The question addressed was which of 12 crystals that contain bromine attains a band gap of 3.4 eV, within 0.2 eV. The band gap was calculated successively for single candidates, using rSCAN with Quantum ESPRESSO. Prior to these calculations, the structures were relaxed with r2SCAN. The following table lists the candidates together with their known mean atomic mass.

| candidate | structure | mean atomic mass (u) |
|---|---|---|
| KBr | rock salt | 59.50 |
| CsAuBr3 | I4/mmm | 113.92 |
| Cs3ZnBr5 | I4/mcm | 95.96 |
| RbCdBr3 | cubic perovskite | 87.52 |
| RbVBr3 | P6_3/mmc | 75.22 |
| Cs3P2BrCl8 | C2/m | 58.87 |
| Rb12IBr10Cl | C2/m | 82.79 |
| Cs2AgAuBr3Cl3 | Fmm2 | 91.67 |
| CsRbCd2Br6 | Fm-3m | 92.26 |
| Cs3P2Br9 | P-3m1 | 84.27 |
| Rb6Br5Cl | C2/m | 78.98 |
| Cs3P2Br4Cl5 | P1 | 68.40 |

The selection is guided by earlier results for crystals that contain bromine, in which a higher mean atomic mass mostly went with a smaller band gap.

1. The search was started with Rb6Br5Cl. Its band gap was found to be 4.7 eV.
2. The value exceeds the target. Accordingly, Cs2AgAuBr3Cl3, whose mean atomic mass is higher at 91.67 u, was calculated next and yielded 0.7 eV.
3. A linear estimate from the last two results indicated a mean atomic mass of about 83.10 u. The nearest remaining candidate, Rb12IBr10Cl (82.79 u), yielded 4.3 eV.
4. Drawing a straight line through the previous two results pointed to a mean atomic mass of about 85.01 u. Among those left, Cs3P2Br9 (84.27 u) was closest. Its result was 1.9 eV.

The search was ended without a match. From the results obtained so far and the rule by which the search was guided, the mean atomic mass of the wanted crystal is expected to lie between 82.79 u and 84.27 u, but none of the untried candidates falls in that interval. The closest result was obtained for Rb12IBr10Cl, with 4.3 eV.